### Crystals of space group P3m1 with a given density

The search seeks, among 10 crystals of space group P3m1, one with a density of 4.3 g/cm³ to within 0.1 g/cm³, calculating each candidate in turn with Stillinger-Weber in LAMMPS.

Known values of mean atomic mass for the candidates are as follows.

| candidate | mean atomic mass (u) |
|---|---|
| ZnCd5Te6 | 116.1 |
| ZnCd5SeS5 | 72.2 |
| Cd3HgTe2SeS | 113.0 |
| ZnCd5S6 | 68.3 |
| Zn8TeS7 | 54.7 |
| Cd2Hg2TeS3 | 106.2 |
| ZnCd5Se6 | 91.8 |
| Zn5CdTe6 | 100.4 |
| Hg4TeSe3 | 145.9 |
| Cd2Hg2SeS3 | 100.1 |

Earlier results for crystals of space group P3m1 show that those with a higher mean atomic mass mostly have a higher density, which guides the choice of candidates.

1. Calculation begins with Zn5CdTe6, whose density is 5.7 g/cm³.
2. To lower the result, ZnCd5SeS5, with a lower mean atomic mass of 72.2 u, is calculated next: 4.9 g/cm³.
3. The value is too high. Zn8TeS7 is calculated next, because its mean atomic mass of 54.7 u is lower. The result is 4.3 g/cm³.

The search ends here, as this crystal fulfils the requirement.